To find a crystal among 12 crystals that contain lithium with a minimum direct gap of 2.121 eV (within 0.100 eV), I calculated candidates one at a time using LDA in VASP. The crystal structures had been relaxed with PBEsol before these calculations. Already known for every crystal is the mean atomic mass, given in the table below.

\begin{tabular}{lrr}
\hline
candidate & structure & mean atomic mass (u) \\
\hline
LiNbO3 & R-3 & 30 \\
LiAgCl2 & R3m & 46 \\
Li2H6SeSO10 & P1 & 15 \\
LiTaO3 & R3c & 47 \\
LiAg3S2 & Ibam & 66 \\
LiNbCl6 & R-3 & 39 \\
Li2TaNbO6 & Amm2 & 38 \\
Sr2Li2TeC & Pmn2\_1 & 55 \\
Li2CdSnS4 & Pmn2\_1 & 47 \\
LiAlO2 & P4\_12\_12 & 16 \\
LiInSe2 & I-42d & 70 \\
Li2TaNbO6 & R-3 & 38 \\
\hline
\end{tabular}

Among crystals that contain lithium, a higher mean atomic mass mostly goes with a smaller minimum direct gap, at least in earlier results. That is a useful guide here. For Li2TaNbO6 (Amm2), the first candidate, the calculation gives 3.387 eV. That is too high, so a crystal with a higher mean atomic mass comes next: Sr2Li2TeC, whose mean atomic mass is 55 u. It gives 0.606 eV. From a linear estimate, the target should be near a mean atomic mass of 46 u. Among the remaining crystals, LiAgCl2 (46 u) is closest and gives 2.075 eV. It falls within the tolerance, so the crystal has been found.